Among 14 crystals that contain mercury, the search is for a crystal with a mean nearest-neighbour distance of 3.55 Å, within 0.02 Å, and the candidates are taken one by one and calculated with PBEsol using GPAW. The table below lists the candidates together with their mean atomic mass, which is already known.

```
candidate,structure,mean atomic mass (u)
Cd2HgTe2S,P3m1,118.78
CdHgTeS,P4/mmm,118.16
Cu4Hg2GeSnSe8,Amm2,92.40
BaHg,CsCl type,168.96
Cu2HgSnSe3S,Cm,89.42
MgHg2Te3,I-4m2,134.71
ZnHgSeS,P3m1,94.25
Sc4HgPb,P-6m2,97.94
ZnBeHgS3,P3m1,61.86
MgHgSe2,R3m,95.71
Hg2PCl,P3m1,116.90
Mg2Zn3HgS6,P3m1,53.14
HgPbS2,R-3m,117.98
ZnHg2Se3,I-4m2,117.25
```

Earlier results for crystals that contain mercury show that those with a higher mean atomic mass mostly have a larger mean nearest-neighbour distance, and this trend guides the choice of candidates.

The first candidate is HgPbS2, and its mean nearest-neighbour distance is calculated to be 2.80 Å. This falls short of the target, and the search therefore turns to a crystal with a higher mean atomic mass, namely BaHg (168.96 u). Its result is 3.56 Å. This crystal is therefore the one that was sought, and the search ends here.